### Selecting one of the crystals that contain vanadium by its formation energy

The question was which of 11 crystals that contain vanadium had a formation energy of -1.72 eV/atom, within 0.09 eV/atom. The formation energy was calculated with r2SCAN in VASP, one candidate at a time.

Earlier calculations had already given the mean nearest-neighbour distance for every candidate. These values are collected below.

```
candidate   structure  mean nearest-neighbour distance (Å)
Ti2NbVGe8        C222                               2.5997
ZrTi2VN4       P4/mmm                               2.0656
V4P2O           P-6m2                               2.0976
V3Zn       Cu3Au type                               2.6680
HfTiV2N4         Pmm2                               2.0812
VCr5Si2         P-4m2                               2.3053
TiTaVWC2           Pm                               2.0978
TaNbVN3          Amm2                               2.1594
TiV3O8           C222                               1.9137
VGaO4            Cmcm                               1.7521
Nb5VN6            P-6                               2.0703
```

Previous results had indicated that, among crystals that contain vanadium, a larger mean nearest-neighbour distance usually meant a higher formation energy, and candidates were chosen with this in view. For V4P2O, the first candidate, the formation energy was -0.90 eV/atom. Since the result was too high, the search moved to TiV3O8, a crystal with a smaller mean nearest-neighbour distance of 1.9137 Å. Its value was -2.79 eV/atom. A linear estimate from the last two results placed the target near a mean nearest-neighbour distance of 2.0178 Å. The closest remaining candidate was ZrTi2VN4, with 2.0656 Å, which gave -1.72 eV/atom. It was thus the crystal that had been looked for, with a result matching the target of -1.72 eV/atom.